The aim is to find which of 14 crystals of space group P6_3/mmc has a density of 7.654 g/cm³, within 0.400 g/cm³. The density is calculated with r2SCAN in VASP 6.6.1, one candidate at a time.

The mean atomic mass of each candidate is already known and is listed in the table below.

| candidate | mean atomic mass (u) |
|---|---|
| La2In | 130.88 |
| CaCuBi | 104.20 |
| Li2MgSn | 39.22 |
| WN2 | 70.62 |
| PtSb | 158.42 |
| Li2CO3 | 12.31 |
| Ti2CS | 34.95 |
| Ti3Al3C5 | 25.87 |
| LiB | 8.88 |
| NaB | 16.90 |
| Li2HgPb | 105.42 |
| ReB2 | 69.28 |
| NbS | 62.48 |
| Ti2CdC | 55.04 |

The choice is guided by earlier results for crystals of space group P6_3/mmc, in which a higher mean atomic mass was mostly accompanied by a higher density. The calculation for Li2MgSn, the first candidate, gives 2.973 g/cm³. Because the last result is too low, the search moves to a crystal with a higher mean atomic mass, namely CaCuBi (104.20 u). The result is 6.951 g/cm³. A straight line through the last two results places the target at a mean atomic mass of about 115.68 u. Of the remaining candidates, Li2HgPb comes nearest, with 105.42 u, and it gives 7.522 g/cm³. That result is within the tolerance, so this is the crystal that was sought.